Search among crystals of space group P-42m for a crystal with a prescribed elastic constant C44

The search concerned 15 crystals of space group P-42m. An elastic constant C44 of 29 GPa, with a tolerance of 3 GPa, was to be found, and the candidates were calculated one at a time at the PET-OMAD-S level with UPET 0.3.1.

The table below gives the mean nearest-neighbour distance of each candidate, as obtained in earlier calculations.

```
candidate   mean nearest-neighbour distance (Å)
Si14GeC                                  2.2223
Cd4TeSe2S                                2.6027
In4SbAs2P                                2.6233
Ga4SbAs2P                                2.4390
Al4SbAs2P                                2.4506
Al6GaBAs8                                2.3482
Li6WSiSe8                                2.3952
Cu2HgI4                                  2.6172
AlGa2InP4                                2.3898
Sc6AlInN8                                2.0435
ZnAl2Te4                                 2.6418
Al2GaInP4                                2.3915
CaAl2Te4                                 2.6943
Li2HgI4                                  2.7462
Al4Bi2SbAs                               2.5893
```

The selection is guided by earlier results for crystals of space group P-42m, in which a larger mean nearest-neighbour distance mostly went with a lower elastic constant C44.

The search was started with Si14GeC. Its elastic constant C44 was found to be 67 GPa.

Since the last result was too high, a candidate with a larger mean nearest-neighbour distance was taken. For Al4Bi2SbAs (2.5893 Å), 31 GPa was obtained.

The target of 29 GPa is thus met within the tolerance, and the search is concluded after two runs.